**Locating the share of Zn replaced by Cu at which ZnO (rock salt) attains a required Poisson's ratio**

The aim here is to find the share of Zn replaced by Cu for which ZnO (rock salt) has a Poisson's ratio of 0.361, to within 0.004. Calculations were carried out with VASP at the PBEsol level. Runs are available at 0, 25, 50, 75 and 100 % and at no other settings.

We began at 0 %, which yields 0.334.

Since the first run was made at an extreme setting and the value obtained was too low, the remaining settings all lie on one side. Of these, 25 % is the next, and it gives 0.350.

The last two values, joined by a straight line, point to about 42 %. Since 50 % is the closest available setting, it was used next and gives 0.368.

No available setting meets the tolerance. The target, 0.361, lies between the results for the neighbouring settings 25 % and 50 %, of which 50 % comes closer, at 0.368. Interpolating linearly between them places the target at approximately 40 %.

All runs described above are summarised below, in the order in which they were performed.

| share replaced (%) | Poisson's ratio |
|---|---|
| 0 | 0.334 |
| 25 | 0.350 |
| 50 | 0.368 |